**Search among films with (001) faces that contain tin for a target surface energy**

This section records a search among 13 films with (001) faces that contain tin for one with a surface energy of 0.740 J/m², within 0.060 J/m². Each candidate was calculated in turn with PBEsol in GPAW 26.7.0.

Values of the mean nearest-neighbour distance from earlier calculations are available for all candidates. They are listed here.

```
candidate,crystal structure,film,mean nearest-neighbour distance (Å)
GeSnO4(001),P-42_1m,12.2 Å,1.936
SnF2(001),P2_12_12_1,16.3 Å,2.076
SnO2(001),Pbcn,7.9 Å,2.017
CdSnO3(001),Pnma,11.0 Å,2.089
SnTe(001),rock salt,6.3 Å,2.897
RhSn(001),P2_13,10.3 Å,2.645
AgAu2Sn(001),Cmcm,4.9 Å,2.907
SnSe(001),rock salt,11.9 Å,2.753
PtSn4(001),Ccce,9.6 Å,2.683
AuSn4(001),Ccce,6.4 Å,2.700
Sn(001),fcc,9.5 Å,3.228
Ge3Sn4(001),C2/m,12.1 Å,2.809
AuSn2(001),I4/mmm,19.4 Å,2.976
```

I relied on a trend seen in earlier results for films with (001) faces that contain tin: where the mean nearest-neighbour distance is larger, the surface energy mostly falls.

My first calculation was for SnSe(001). The result is 0.200 J/m². That is too low, so I turned next to a crystal with a smaller mean nearest-neighbour distance: RhSn(001), whose mean nearest-neighbour distance is 2.645 Å. It gives 1.198 J/m². A straight line through the last two results puts the target at a mean nearest-neighbour distance of about 2.695 Å. Of the remaining candidates, AuSn4(001) comes closest (2.700 Å), and it gives 0.569 J/m². Since the result is too low, the next candidate has a smaller mean nearest-neighbour distance. I chose PtSn4(001) (2.683 Å), which gives 0.790 J/m². This is the crystal sought, with a value that matches 0.740 J/m² within the tolerance.